The search covers 11 crystals that contain oxygen. Target: a minimum direct gap of 4.4 eV, within 0.1 eV. Each run is one PBE+D3(BJ) calculation in Quantum ESPRESSO for one candidate. These calculations start from structures relaxed with PBEsol. Each candidate has a known mean atomic mass, as follows:

```
candidate  structure  mean atomic mass (u)
SiGeSn2O8        I-4                 38.84
SiGe2SnO8         C2                 35.00
AlAsO4           I-4                 27.65
Si3GeO8         P2/m                 23.74
SnO2          C222_1                 50.24
Cd2GeSnO6         R3                 51.22
CaZn5O6           R3                 38.58
SiO2              Cc                 20.03
KCuO2           Cmcm                 33.66
Bi2O3        P-42_1c                 93.19
MgZn3O4        P-4m2                 35.56
```

Earlier results for crystals that contain oxygen show that a higher mean atomic mass mostly goes with a smaller minimum direct gap. This guides the choice. The search begins with Bi2O3, which gives 1.4 eV. Too low. We move to a lower mean atomic mass and pick Cd2GeSnO6, whose mean atomic mass is 51.22 u. This gives 1.0 eV. Cd2GeSnO6 breaks the rule of thumb. Its result moved away from the target. Clearly mean atomic mass is not the only factor. We go on. Since the result is too low, we choose a crystal with a lower mean atomic mass. This is SiO2, at 20.03 u. Its result is 5.6 eV. From a straight line through the two most recent points, a mean atomic mass of about 28.17 u is expected to meet the target. Among those left, AlAsO4 (27.65 u) is nearest, and its result is 4.4 eV. So the search ends with this crystal, close enough to 4.4 eV.